This entry tracks a search over strain along [11-20] under uniaxial stress for RbAlSiO4 (P6_3). The target is a minimum direct gap of 4.71 eV within 0.01 eV, and each run uses PBE in CP2K 2026.2. Available settings for the runs: -3, -1.5, 0, +1.5 and +3 %, and no others.

Starting point 0 % yields 4.61 eV. The value lies below the target. Since one run cannot tell which direction helps, a second is made at +1.5 %, with 4.54 eV. From the last two runs, a linear estimate gives roughly -2.1 %. The closest setting that can be run is -1.5 %, and it yields 4.66 eV. The target should fall at about -2.7 %, going by a straight line through the last two runs. -3 % is the nearest available choice and gives 4.71 eV. This meets the tolerance. Search finished.